Calculations with PBE in VASP are used to find out which pressure brings the Drude plasma energy of Ru (hcp) to 8.90 eV, to within 0.01 eV. Calculations can only be carried out at the following settings: 0, 2.5, 5, 7.5 and 10 GPa.

The value at 7.5 GPa, the first setting tried, is 8.84 eV. The value is below the target. Since a single run does not show the direction, a second run at 2.5 GPa is needed, and it gives 8.72 eV. From the last two runs, a straight line would reach the target near 10.0 GPa. Since the nearest available setting is 10 GPa, the next run uses it and gives 8.90 eV. With this value inside the tolerance, the search is finished.